### CsPbBr2Cl (P4/mmm) and the strain along [100] under uniaxial stress needed for a target mean nearest-neighbour distance

This search asks which strain along [100] under uniaxial stress gives CsPbBr2Cl (P4/mmm) a mean nearest-neighbour distance of 3.145 Å, to within 0.003 Å. Each step is a PBE calculation in VASP 6.6.1. Only the settings -4.5, -3, -1.5 and 0 % are available for calculation.

A first calculation at 0 % yields 3.185 Å. So far the result is too high, and physics points the way: stretching a crystal usually moves its atoms apart. The search therefore tries −3 % and obtains 3.144 Å. That meets the target of 3.145 Å within the tolerance, so no further runs are needed. Between the runs, an interpolation puts the exact target of 3.145 Å at about −2.93 %.